Finding the biaxial strain in the (110) plane at which Li3Hg (Fm-3m) reaches a target Fermi velocity

The task is to bring the Fermi velocity of Li3Hg (Fm-3m) to 7.981 ×10⁵ m/s, within 0.005 ×10⁵ m/s, by changing the biaxial strain in the (110) plane. Each run is a PBEsol calculation in Quantum ESPRESSO 7.5. The choice is limited to -0.8, 0, +0.8 and +1.6 %. A run at a setting in between is not possible.

At 0 %, the first run gives 7.963 ×10⁵ m/s.

The result is too low, and one run cannot tell us which way to move. At −0.8 % we get 7.983 ×10⁵ m/s. This meets the target. The search is over after two runs.